### MgSiSnO5 (Amm2): the strain along [001] under uniaxial stress that gives a chosen mean nearest-neighbour distance

Search over strain along [001] under uniaxial stress for MgSiSnO5 (Amm2). Target mean nearest-neighbour distance: 1.8692 Å within 0.0005 Å. Each run is an r2SCAN+SOC calculation in the unnamed code. Calculations can be done for 0, +0.8, +1.6 and +2.4 % and for no other settings.

The first run is at +2.4 %. It gives 1.8724 Å. Stretching a crystal usually moves its atoms apart. The value so far is too high. So +1.6 % is tried next. It gives 1.8691 Å. This lies within the tolerance. The search ends.